Sought is the crystal among 11 crystals of space group I4/mmm that contain nitrogen with a minimum direct gap of 5.950 eV, within 0.100 eV. The minimum direct gap is calculated one candidate at a time with G0W0@PBE in VASP. Prior to these calculations, the structures had been relaxed with PBEsol. The following table gives the mean atomic mass of each candidate, known in advance.

| candidate | mean atomic mass (u) |
|---|---|
| YSc2GaN4 | 38.07 |
| Ca2ZnN2 | 34.71 |
| Li2CN2 | 10.78 |
| YSc2InN4 | 43.71 |
| Cu2CN2 | 33.42 |
| Li2GeN2 | 22.90 |
| Y2GaN3 | 48.26 |
| Al2GaN3 | 27.62 |
| Sr2TiBr2N2 | 58.70 |
| Sc2GaN3 | 33.61 |
| Li2SiN2 | 14.00 |

In choosing among the candidates, use is made of the observation that, for crystals of space group I4/mmm that contain nitrogen, a higher mean atomic mass mostly goes with a smaller minimum direct gap.

1. For Al2GaN3, the first candidate, the minimum direct gap comes out as 4.923 eV.
2. This is too low, so a crystal with a lower mean atomic mass is taken next: Li2GeN2, with 22.90 u. It gives 3.716 eV.
3. Li2GeN2 does not follow the rule of thumb, as its result moved away from the target. The mean atomic mass thus does not account for everything, and the search is continued. Since the value is too low, Li2CN2 is calculated next for its lower mean atomic mass of 10.78 u. The result is 5.910 eV.

This crystal is therefore the one that was sought, and the search ends.